Using PBEsol in VASP, the strain along [001] under uniaxial stress was adjusted from run to run to bring the band gap of BaZrN2 (P4/nmm) to 1.007 eV, within 0.006 eV. The available settings are limited to -1.5, 0, +1.5 and +3 %.

The search begins at 0 %, which yields 0.933 eV. This is too low, and a single run does not show which direction to take, so a second run is made at +1.5 %. It gives 0.971 eV. On a straight-line estimate the target falls at about +2.9 %, so the next run is at the nearest setting, +3 %. It gives 1.011 eV. That lies close enough to 1.007 eV, and the search stops after three runs.